This search covers 14 crystals of space group Pmn2_1. The target density is 7.4 g/cm³, with a tolerance of 0.2 g/cm³. One candidate at a time is calculated with PBEsol, using VASP. Before the search, the mean atomic mass is known for all candidates. Here are the values.

| candidate | mean atomic mass (u) |
|---|---|
| GaNiIrBi | 132.40 |
| InCuAgSn | 101.24 |
| K3AuSi3Ge | 58.89 |
| TiNiGe2 | 62.95 |
| BaCaH4 | 30.24 |
| Ag3PS4 | 60.35 |
| ZnCuSi2 | 46.27 |
| ZrNiSiGe | 62.66 |
| ZrTaSi2 | 82.09 |
| TiNbO4 | 34.13 |
| GaAlN2 | 31.18 |
| NbVO4 | 34.64 |
| CoNiSi2 | 43.45 |
| FeNiB2 | 34.04 |

For crystals of space group Pmn2_1, earlier results link mean atomic mass and density. When the mean atomic mass is higher, the density is mostly higher as well. This guides the search.

First, ZrTaSi2 is calculated. Its density is 8.5 g/cm³. This result is too high. A crystal with a lower mean atomic mass is tried next. That is TiNiGe2, with a mean atomic mass of 62.95 u. It gives 7.3 g/cm³. This crystal meets the target within the tolerance. No further candidates are needed.